The objective is a lattice parameter a of 8.20 Å for Sr4CaO5 (I4/m), to within 0.02 Å, by adjusting the share of Sr replaced by Ba. Each run is an HSEsol+SOC calculation in the unnamed plane-wave code. Only the following settings can be evaluated: 0, 25, 50, 75 and 100 %.

The search begins at 75 %, which gives 8.32 Å. The value is too high, and one run alone does not indicate the direction of change. A second run at 50 % gives 8.20 Å. The result is close enough to the target, and the search stops after two runs.